There are 13 crystals that contain carbon to choose from, and the aim is a mean nearest-neighbour distance of 1.39 Å, within 0.03 Å. Each candidate's mean nearest-neighbour distance is computed separately at the PET-MAD-S 1.6+D3(BJ) level in UPET. The mean atomic mass is already known for every candidate and is listed in the following table.

| candidate | mean atomic mass (u) |
|---|---|
| Al2CS (R3m) | 24.51 |
| Si6SnC7 (R3m) | 26.52 |
| H4C8N (P-1) | 8.78 |
| CO2 (C2) | 14.67 |
| SnAs2H22C16Br6F2 (P-1) | 20.41 |
| CdCO3 (R-3c) | 34.48 |
| CO2 (Pnma) | 14.67 |
| SiC3 (P-4m2) | 16.03 |
| BaC2 (C2/m) | 53.78 |
| C5F4 (P2_1/c) | 15.12 |
| KSrCO3F (P-6m2) | 29.39 |
| SnC (P3m1) | 65.36 |
| SiC (zinc blende) | 20.05 |

The choice is guided by earlier results for crystals that contain carbon, in which the mean nearest-neighbour distance is mostly larger where the mean atomic mass is higher.

1. Starting with BaC2, one obtains a mean nearest-neighbour distance of 1.82 Å.
2. As the result exceeds the target, the next candidate should have a lower mean atomic mass. CdCO3, with 34.48 u, yields 1.49 Å.
3. A linear estimate places the target at a mean atomic mass of about 28.63 u, and the remaining candidate nearest to it is KSrCO3F, whose mean atomic mass is 29.39 u. Its result is 1.82 Å.
4. The result for KSrCO3F has moved away from the target, contrary to the rule of thumb, so the mean atomic mass is evidently not all that matters. The search continues nonetheless. Being too high, the result points towards a lower mean atomic mass. The choice falls on H4C8N (8.78 u), which gives 1.17 Å.
5. A straight line through the last two results puts the target at a mean atomic mass of about 15.76 u. Of the remaining candidates, SiC3 comes nearest (16.03 u), and it gives 1.69 Å.
6. The value lies above the target, and CO2 (C2), whose mean atomic mass of 14.67 u is lower, is tried next. The result is 1.38 Å.

This crystal therefore meets the requirement, and the search is complete.